Which of 13 crystals of two elements has a density of 11.305 g/cm³, to within 0.300 g/cm³? The density is calculated for one candidate at a time, with LDA in VASP. For every candidate, the mean atomic mass is already known and is given in the following table.

| candidate | mean atomic mass (u) |
|---|---|
| Hf5Si3 (P6_3/mcm) | 122.09 |
| VO2 (rutile) | 27.65 |
| Pd2Ge (P-62m) | 95.16 |
| Al7Pt3 (Im-3m) | 77.41 |
| W2N (R-3m) | 127.23 |
| RhSn (NiAs type) | 110.81 |
| Co5Ru3 (Pmm2) | 74.73 |
| CdSe (P3_221) | 95.69 |
| SnN (rock salt) | 66.36 |
| GeO (P4/nmm) | 44.31 |
| GeSn (rock salt) | 95.67 |
| CdI2 (P6_3mc) | 122.07 |
| Cu3Au (P6_3/mmc) | 96.90 |

To guide the choice, we rely on earlier results for crystals of two elements: where the mean atomic mass is higher, the density is mostly higher as well.

1. The first candidate is W2N, whose density comes out at 17.891 g/cm³.
2. Too high. A lower mean atomic mass should help, so Co5Ru3 is next, with a mean atomic mass of 74.73 u. It gives 11.244 g/cm³.

As this falls within the tolerance, the search ends with this crystal, after two runs in total.